**Finding the biaxial strain in the (010) plane that gives Ca3SbP (Pmm2) a desired density**

We ask at which biaxial strain in the (010) plane the density of Ca3SbP (Pmm2) reaches 2.687 g/cm³, within 0.004 g/cm³, and answer this with r2SCAN+D3(BJ) calculations in GPAW 26.7.0. Runs are available at -2.25, -1.5, -0.75 and 0 % and at no other settings.

Our first calculation was done at -2.25 %. It yields 2.744 g/cm³.

The value so far is too high. Since stretching a crystal usually lowers its density, the next run moved to -0.75 %, which gave 2.685 g/cm³.

This is close enough to 2.687 g/cm³ to satisfy the tolerance, and the search stops at this point.